Using LDA in Quantum ESPRESSO, I calculated the volume per atom for one candidate at a time, to find which of 11 crystals of space group Cmcm reaches 12.955 Å³ within 0.400 Å³. Below is the mean atomic mass of every candidate, which did not need to be calculated:

```
candidate  mean atomic mass (u)
WSiGe                        95
CrNiO4                       29
Sc2AlN3                      26
MgSO4                        20
YGe                          81
InBiO4                       65
NiHO2                        23
BaFe2Se3                     81
BaSi6                        44
TiNi                         53
VInO4                        38
```

Earlier results for crystals of space group Cmcm show that those with a higher mean atomic mass mostly have a larger volume per atom. I used this to guide the choice of candidates.

The first candidate was InBiO4, for which the volume per atom came out as 14.669 Å³. The result being too high, the next candidate was BaSi6, which has a lower mean atomic mass (44 u). It gave 19.136 Å³. Contrary to the rule of thumb, BaSi6 moved the result away from the target. The mean atomic mass clearly does not decide the matter alone, and the search went on. To bring the value down, the next crystal needed a lower mean atomic mass. I took NiHO2, with 23 u, and the result was 7.475 Å³. A linear estimate from the last two results gives a mean atomic mass of about 33 u. The closest remaining candidate is CrNiO4, with 29 u, which gave 10.463 Å³. From a linear estimate through the last two results, a mean atomic mass of about 34 u would be needed. The nearest candidate left was VInO4, at 38 u, giving 13.059 Å³. The search can stop here, as this crystal matches the target value, 12.955 Å³.